### Screening zinc-doped crystals that contain oxygen for a target substitution energy

Among 13 zinc-doped crystals that contain oxygen, we search for one with a substitution energy of 2.417 eV within 0.300 eV, calculating each candidate separately with PBEsol in VASP.

Here are the candidates together with their change in volume per atom, taken from earlier calculations.

```
candidate	crystal structure	defect	change in volume (%)
TaAlO4	Cmmm	Zn-doped, cell of 24 atoms	2.377
ScAl2GaO6	R3	Zn-doped, cell of 40 atoms	1.499
Al2CoO4	spinel	Zn-doped, cell of 28 atoms	0.153
AlGaCu2O4	P-3m1	Zn-doped, cell of 32 atoms	1.051
ScInO3	R3c	Zn-doped, cell of 40 atoms	-0.932
Sc2CdO4	R3m	Zn-doped, cell of 28 atoms	-2.710
MgAlInO4	Imma	Zn-doped, cell of 28 atoms	1.537
Ba2CuClO2	R-3m	Zn-doped, cell of 24 atoms	0.671
LiMgVO4	Cmcm	Zn-doped, cell of 28 atoms	0.922
AlGaO3	R-3	Zn-doped, cell of 40 atoms	0.484
Ga2O3	R-3c	Zn-doped, cell of 40 atoms	0.455
Li7NbO6	R3	Zn-doped, cell of 28 atoms	1.712
ScGaCu2O4	P-3m1	Zn-doped, cell of 32 atoms	0.747
```

For zinc-doped crystals that contain oxygen, a larger change in volume per atom mostly goes with a higher substitution energy, as earlier results show. We use this to choose.

For Zn-doped Sc2CdO4, the first candidate, the result is -0.717 eV. To bring the value up, the next candidate has a larger change in volume per atom: Zn-doped ScInO3 (-0.932 %). It returns 2.541 eV. This is the crystal we were looking for, so the search ends.